This search looks for the share of Hf replaced by Si that brings the lattice parameter a of Hf3GeO8 (C2/m) to 8.580 Å within 0.050 Å, using GPAW with PBE. Only the following settings are available for runs: 0, 33.3, 66.7 and 100 %.

The first run, at 66.7 %, gives 8.784 Å.
That is too high, and one run does not tell us which way to go, so we try 0 % next. It gives 9.511 Å.
A straight line through the last two runs reaches the target at about 85 %. The nearest available setting is 100 %, which gives 8.601 Å.
This meets the target within the tolerance. The search took three runs in total.